Choice of biaxial strain in the (100) plane for a required mean nearest-neighbour distance in Cd3Pt3SnSb (Pm)

Task: find the biaxial strain in the (100) plane at which the mean nearest-neighbour distance of Cd3Pt3SnSb (Pm) reaches 2.726 Å, within 0.001 Å. Calculations use PET-OMat-S in UPET 0.3.1. The run grid is fixed at -2, -1, 0, +1 and +2 %. Points between these settings cannot be run.

Start at 0 %. Result: 2.732 Å.

The last result was too high. The next step follows because stretching a crystal usually moves its atoms apart. It is -2 %, which gives 2.726 Å.

The result is close enough to 2.726 Å. The search ends here, after two runs.